# Finding the biaxial strain in the (110) plane that gives Ba2CaWO6 (I4/m) a target mean nearest-neighbour distance

The target is a mean nearest-neighbour distance of 2.1377 Å for Ba2CaWO6 (I4/m), with a tolerance of 0.0009 Å. We vary the biaxial strain in the (110) plane and compute each setting with PBEsol in VASP. The setup permits runs at -1.2, 0, +1.2 and +2.4 %. No intermediate or further settings enter the calculation.

At 0 %, the first calculation yields 2.1301 Å. The current value is too low. Since stretching a crystal usually moves its atoms apart, the search moves to +1.2 %, which gives 2.1338 Å. A linear estimate from the last two runs places the target near +2.5 %. We run at +2.4 %, the closest setting available, and obtain 2.1371 Å. With this result inside the tolerance around the target of 2.1377 Å, the search concludes after three runs.